Among 11 crystals of four elements, I search for an effective hole mass of 0.31 mₑ within 0.06 mₑ, using rev-vdW-DF2 in VASP for one candidate after another. The table gives the minimum direct gap of each candidate, taken from earlier calculations.

```
candidate           minimum direct gap (eV)
GeSnTeSe (P2_1/m)                       0.5
Ga8Te2Se3S3 (Cm)                        0.7
La2BeSb2Te (P-6m2)                      0.8
WMoTeSe3 (C2/m)                         1.0
HfPt2SnS8 (P2/m)                        1.1
GaInSeS (R3m)                           0.5
CdMoTeO6 (P-42_1m)                      3.2
AlGaBN3 (Cmcm)                          2.4
Al2B2AsN3 (P-6m2)                       0.6
ZrPtSe2S2 (Pm)                          0.6
MgGeSn4O6 (P4mm)                        1.1
```

Among crystals of four elements, those with a larger minimum direct gap have mostly shown a larger effective hole mass in earlier results. I relied on this when selecting candidates.

La2BeSb2Te comes first, and its effective hole mass is 0.44 mₑ. That is too high, so I take a crystal with a smaller minimum direct gap next: Al2B2AsN3, with 0.6 eV. It gives 0.16 mₑ. A linear estimate from the last two results points to a minimum direct gap near 0.7 eV. The closest remaining candidate is Ga8Te2Se3S3, at 0.7 eV, which gives 0.28 mₑ. This is the crystal I was looking for.